# A screen of crystals with the fcc structure for a chosen Grüneisen parameter

We want to find which of 11 crystals with the fcc structure has a Grüneisen parameter of 2.4, within 0.1. We calculate the Grüneisen parameter for one candidate at a time with PBEsol in Quantum ESPRESSO.

From earlier calculations, I already know the bulk modulus of every candidate:

| candidate | bulk modulus (GPa) |
|---|---|
| Y | 42.32 |
| Pt | 292.54 |
| Ag | 118.78 |
| Au | 177.95 |
| Re | 392.90 |
| Hf | 108.42 |
| Li | 13.70 |
| Ir | 387.36 |
| Zr | 95.73 |
| Ti | 114.46 |
| Ca | 18.01 |

Earlier results for crystals with the fcc structure show that those with a higher bulk modulus mostly have a larger Grüneisen parameter. I use this to guide the choice.

We begin the search with Li. Its Grüneisen parameter comes out as 0.8. Because the result is too low, we move to a higher bulk modulus and choose Pt (292.54 GPa). Its result is 2.6. Since the last value is too high, the next candidate is Ag, with a lower bulk modulus of 118.78 GPa. We obtain 2.4. This matches 2.4 within the tolerance, so the search ends here after three runs.